### MnCo3 (P4/mmm): adjusting the biaxial strain in the (001) plane to obtain a set Fermi velocity

The aim of this part was to find the biaxial strain in the (001) plane at which the Fermi velocity of MnCo3 (P4/mmm) reached 2.23 ×10⁵ m/s, within 0.01 ×10⁵ m/s. To answer this, calculations were run with PBEsol in Quantum ESPRESSO. The only settings at which runs could be carried out were -2, -1, 0, +1 and +2 %.

I started at 0 %, which gave 2.12 ×10⁵ m/s. The value was below the target. Since one run could not show the direction, a second run was made at -2 %, which gave 2.23 ×10⁵ m/s. This result was close enough to the target of 2.23 ×10⁵ m/s, and the search was stopped after two runs.